Which of 10 crystals that contain germanium has an effective electron mass of 0.218 mₑ, within 0.020 mₑ? We calculate the effective electron mass for one candidate at a time with LDA in SIESTA 5.4.2. The crystal structures had been relaxed beforehand with PBEsol.

Each candidate's band gap has been calculated before, and the values are gathered here.

| candidate | band gap (eV) |
|---|---|
| GeO2 (P6_222) | 2.716 |
| Mg2TiGeO6 (R3) | 3.181 |
| HfGeO3 (P4mm) | 1.411 |
| Ge3TeSeS (Cm) | 0.366 |
| Ge2SiN4 (Cc) | 2.643 |
| Ca2ZrGeO6 (Amm2) | 2.716 |
| ZrHfGe2O8 (I-4m2) | 4.096 |
| HfGe2SnO8 (P2/m) | 1.116 |
| SiGeSn2O8 (I-4) | 1.392 |
| Zr2GeSnO8 (Cmm2) | 2.291 |

Earlier work on crystals that contain germanium suggests a helpful rule for them: where the band gap is larger, the effective electron mass is mostly larger as well. This guides the choice.

Starting with ZrHfGe2O8, the calculation gives 0.513 mₑ. Too high, so a smaller band gap is called for. The next choice is Mg2TiGeO6, at 3.181 eV, and it yields 1.273 mₑ. Contrary to expectation, Mg2TiGeO6 takes us further from the target. The band gap is evidently not the whole story, and the search continues. Since the result is above the target, the next candidate should have a smaller band gap. We pick Ge3TeSeS (0.366 eV), which gives 0.215 mₑ. With 0.215 mₑ, Ge3TeSeS reaches the target of 0.218 mₑ, after three runs.